At what strain along [100] under uniaxial stress does SiO2 (C222_1) reach a transverse strain of -0.174 %, to within 0.020 %? Calculations with BKS in LAMMPS can settle this. You can't pick an arbitrary value here. Runs are possible only at -1, -0.5, +0.5 and +1 %.

At -0.5 % the result is -0.102 %. Too high, but a single run doesn't show the trend. A second run at +1 % gives 0.173 %.

From the last two results, a straight line hits the target at roughly -0.89 %. The nearest setting, -1 %, gives -0.178 %. That meets the target within the tolerance, and the search ends here.

Below is a summary of every calculation mentioned above, listed in the order it was done.

| strain (%) | transverse strain (%) |
|---|---|
| -0.5 | -0.102 |
| 1 | 0.173 |
| -1 | -0.178 |